# Dependence of the band gap of BP (zinc blende) on biaxial strain in the (111) plane

Calculations with evGW0@PBEsol in VASP 6.6.1 locate the biaxial strain in the (111) plane that brings the band gap of BP (zinc blende) to 1.64 eV, within 0.02 eV. Before these calculations, the structures were relaxed with r2SCAN. Results are available solely for -3.6, -2.4, -1.2 and 0 %.

Run one, at 0 %, gives 2.04 eV.

Since the result at the extreme setting was already too high, the search continues on the one remaining side with −1.2 %, which gives 1.95 eV.

The last step went the right way but not far enough, so −2.4 % is next, giving 1.83 eV.

A linear estimate places the target at about −4.3 %. The run at the nearest setting, −3.6 %, yields 1.65 eV.

The target of 1.64 eV is thus met within the tolerance.